At which uniaxial strain along z does the volume per atom of BN (zinc blende) come to 6.07 Å³, within 0.01 Å³? This is answered with calculations in the unnamed plane-wave code, using r2SCAN. Calculations are available only at 0, +0.5, +1, +1.5, +2, +2.5 and +3 %.

We begin with a run at 0 %. This gives 5.88 Å³. The current value is too low. From physics, stretching a crystal usually gives it more volume. The search therefore moves to +0.5 %. This run gives 5.91 Å³. The last two runs define a straight line. That line meets the target at about +3.17 %. The next run is at the nearest available setting, +3 %, and gives 6.06 Å³. This is within the tolerance of the target. The search stops here.